Tuning the strain normal to the plane of SiC5 (P3m1) by biaxial strain in the (0001) plane

Using SIESTA 5.4.2 with PBEsol, we searched for the biaxial strain in the (0001) plane that brought the strain normal to the plane of SiC5 (P3m1) to 0.160 %, within a tolerance of 0.030 %. Only the settings -1.5, -0.75, +0.75 and +1.5 % were available for the calculations.

The first run, at +1.5 %, gave −0.283 %.
The next step followed from the fact that a crystal that is stretched in a plane usually gets thinner across it. Given that the value so far was too low, −0.75 % was evaluated and produced 0.152 %.
With this value within the tolerance, the search ended.